## Finding the share of Ta replaced by Ti at which Ta3Si4Ge2 (C222) reaches the wanted lattice parameter c

At what share of Ta replaced by Ti does Ta3Si4Ge2 (C222) reach a lattice parameter c of 6.61 Å, to within 0.01 Å? I run SevenNet-l3i5 calculations in SevenNet 0.13.0 to answer that. The available runs cover 0, 33.3, 66.7 and 100 %, with nothing in between.

Starting at 0 %, I get a value of 6.66 Å.

The first run was made at an extreme of the available settings, and the value obtained was too high. Only the settings on one side therefore remain, and 33.3 % is taken next. It gives 6.61 Å.

That is within the tolerance, and the search stops here.